Among 13 crystals that contain indium, we search for one whose Fermi velocity equals 3.28 ×10⁵ m/s to within 0.30 ×10⁵ m/s. Each candidate is calculated in turn with LDA in FLEUR. The crystal structures entering these calculations had been relaxed with PBE+D3(BJ) in a prior step. We start from the mean atomic mass of the candidates, which is known and listed here.

| candidate | structure | mean atomic mass (u) |
|---|---|---|
| InBiNF | P3m1 | 89 |
| AlInO2 | P4/mmm | 43 |
| InSe | P6_3/mmc | 97 |
| InSe | zinc blende | 97 |
| In2Cu | I4/mmm | 98 |
| InAgNF | P3m1 | 64 |
| InCuO2 | P4mm | 53 |
| InSe | rock salt | 97 |
| InAuO2 | P4mm | 86 |
| InAs | P4/nmm | 95 |
| InAuSeS | P3m1 | 106 |
| InP | P4/nmm | 73 |
| InHgSeS | P-6m2 | 107 |

Within crystals that contain indium, earlier results link a higher mean atomic mass to a higher Fermi velocity in most cases, which offers a guide for the search. The first candidate is InAuSeS, and its Fermi velocity comes out as 3.92 ×10⁵ m/s. Being above the target, this result leads us to In2Cu, which has a lower mean atomic mass of 98 u. The calculation returns 12.25 ×10⁵ m/s. The value for In2Cu went away from the target rather than toward it. Clearly the mean atomic mass is not the whole story, and the search continues. As the value is too high, the next candidate should have a lower mean atomic mass. For AlInO2, with 43 u, the calculation gives 3.19 ×10⁵ m/s. Since this result falls within the tolerance, this is the crystal that was sought, found after three runs.